### Screening of films that contain arsenic for a chosen band gap

One at a time, 8 films that contain arsenic are calculated with PBE+D3 in CP2K until one gives a band gap of 1.67 eV within 0.05 eV. Earlier calculations give the mean nearest-neighbour distance of each candidate, as listed below.

```
candidate            crystal structure                    film  mean nearest-neighbour distance (Å)
Ga2In2AsPN2(11-20)                   –   8 Å, P at the surface                               2.0892
Ga2In2SbAsN2(11-20)                  –  8 Å, Sb at the surface                               2.1225
GaInAsN(11-20)                       –  8 Å, As at the surface                               2.1019
In3Sb2As(010)                     Imm2                   6.9 Å                               2.7567
Cd2As2O7(110)                     C2/m                  16.7 Å                               1.8148
GaIn2Sb2As(010)                   Imm2                  13.5 Å                               2.6620
BAsO4(100)                         I-4                   4.5 Å                               1.5039
Ga2AsN(11-20)                      R3m                   7.3 Å                               2.0666
```

Within films that contain arsenic, previous results link a larger mean nearest-neighbour distance mostly to a smaller band gap. The next candidate is chosen with this in mind.

The first candidate, Ga2In2AsPN2(11-20), gives a band gap of 0.60 eV. A smaller mean nearest-neighbour distance is needed, and BAsO4(100) (1.5039 Å) is calculated next, returning 2.61 eV. Next comes Cd2As2O7(110), whose mean nearest-neighbour distance of 1.8148 Å is closest to the linear estimate of 1.7776 Å. Its result is 1.69 eV. With a result of 1.69 eV, Cd2As2O7(110) reaches the target of 1.67 eV in three runs.